This section determines the share of Al replaced by In at which the maximum zone-centre vibration frequency of Sc5Al3N8 (Cmm2) reaches 758.2 cm⁻¹, within 6.0 cm⁻¹. The answer is obtained from PET-MAD-S 1.6+D3(BJ) calculations in UPET. The available runs are restricted to the settings 0, 33.3, 66.7 and 100 %.

At 100 %, the first run yields 633.0 cm⁻¹. Because the initial run was made at the extreme setting and its value was too low, the search could continue in one direction only. At 66.7 % the value is 665.2 cm⁻¹. Since the last step did not go far enough, the setting is advanced to 0 %, which yields 759.3 cm⁻¹. This meets the target: at 0 %, the result is 759.3 cm⁻¹. The setting for exactly 758.2 cm⁻¹, interpolated between the runs, is about 0.8 %.

Listed in chronological order, the runs were as follows.

```
share replaced (%)  max. vibration at Γ (cm⁻¹)
100                                      633.0
66.7                                     665.2
0                                        759.3
```